For Mo4Te5S3 (Cm), the share of S replaced by Se was sought at which the lattice parameter c equalled 5.9484 Å to within 0.0050 Å. All runs used r2SCAN+rVV10 in VASP. The calculations could be set up at 0, 33.3, 66.7 and 100 % and at no other settings.

The first run, at 100 %, gave 5.9821 Å. The search started from an end setting, where the value was found to be too high. This left settings on one side only. 33.3 % followed and yielded 5.9099 Å. A straight-line estimate through the last two results gave roughly 69 %. Rounded to the nearest available setting, 66.7 %, this yielded 5.9498 Å. The tolerance was met, and the search ended here.